Biaxial strain in the (001) plane needed for a given strain normal to the plane in Mg2ZnCdO4 (P4/mmm)

Calculations with SevenNet-l3i5, run in SevenNet, were used to find the biaxial strain in the (001) plane that brings the strain normal to the plane of Mg2ZnCdO4 (P4/mmm) to -1.2 %, allowing a deviation of 0.3 %. For this question the available runs cover -3, -1.5, +1.5 and +3 % only.

Starting at -3 %, the calculation gives 3.2 %.

So far the result is too high. It is known that a crystal that is stretched in a plane usually gets thinner across it, so +1.5 % is the natural next step, and it gives -1.4 %.

This result lies within the tolerance, and the search ends.

By interpolation, a setting of about +1.30 % would give exactly -1.2 %.